Finding the share of Bi replaced by Sb that gives PtBi2 (Pa-3) a chosen density of states near the Fermi level

The question is which share of Bi replaced by Sb brings the density of states near the Fermi level of PtBi2 (Pa-3) to 0.13 states/eV per atom, within 0.01 states/eV per atom. Calculations with r2SCAN in the unnamed code answer it. The set of possible settings is limited to 0, 12.5, 62.5, 87.5 and 100 %.

Run one is at 12.5 %. It gives 0.31 states/eV per atom. The value is too high, and one run gives no direction. So the next run is at 87.5 %. It gives 0.17 states/eV per atom.

The result moved toward the target but did not reach it. A further step, to 100 %, gives 0.14 states/eV per atom. This is within the tolerance. The search ends.